The task is to find the biaxial strain in the (001) plane at which InP (zinc blende) has a band gap of 0.472 eV, within 0.010 eV. Calculations with PBEsol in GPAW provide the answer. You can run the calculation only at -2, -1, 0, +1 and +2 %.

A first calculation at 0 % gives 0.591 eV. This lies too high. To learn which way the value moves, a second run at +1 % follows, giving 0.478 eV. The value is within the tolerance, and the search ends after two runs.